The minimum direct gap of crystals of space group P-4m2: a search for a target value

The question is this. Which of 12 crystals of space group P-4m2 has a minimum direct gap of 1.12 eV, within 0.07 eV? The minimum direct gap is calculated for one candidate at a time, with SCAN in GPAW 26.7.0. The table below gives the volume per atom of each candidate, taken from earlier calculations.

```json
[
  {"candidate": "GaAlP2", "volume per atom (Å³)": 20.491},
  {"candidate": "LuNbO4", "volume per atom (Å³)": 11.077},
  {"candidate": "CdZnS2", "volume per atom (Å³)": 22.037},
  {"candidate": "NaTiCuN2", "volume per atom (Å³)": 13.759},
  {"candidate": "Al2Ga2SbAs3", "volume per atom (Å³)": 24.315},
  {"candidate": "ScAlN2", "volume per atom (Å³)": 12.320},
  {"candidate": "Cd2TeSe", "volume per atom (Å³)": 31.435},
  {"candidate": "Si3Sn", "volume per atom (Å³)": 23.243},
  {"candidate": "B2SbAs", "volume per atom (Å³)": 15.726},
  {"candidate": "KTiCuN2", "volume per atom (Å³)": 15.727},
  {"candidate": "GaAlSb2", "volume per atom (Å³)": 28.762},
  {"candidate": "AlGa2InAs4", "volume per atom (Å³)": 24.083}
]
```

For crystals of space group P-4m2, earlier results indicate that the volume per atom and the minimum direct gap tend to move in opposite directions. This informs which candidate to try.

We begin with NaTiCuN2. The result is 1.68 eV. Too high. We move to a larger volume per atom and select GaAlP2, with 20.491 Å³. There the value is 2.01 eV. Contrary to the guide, GaAlP2 took us further from the target. Evidently the volume per atom does not decide everything. We go on. Since the value is above the target, we turn to GaAlSb2, with a larger volume per atom of 28.762 Å³. It returns 0.68 eV. A straight line through the two latest results suggests a volume per atom of about 26.026 Å³. Since Al2Ga2SbAs3 lies nearest, at 24.315 Å³, it is calculated next. The value is 1.05 eV. The result matches the target of 1.12 eV. This crystal is the one sought.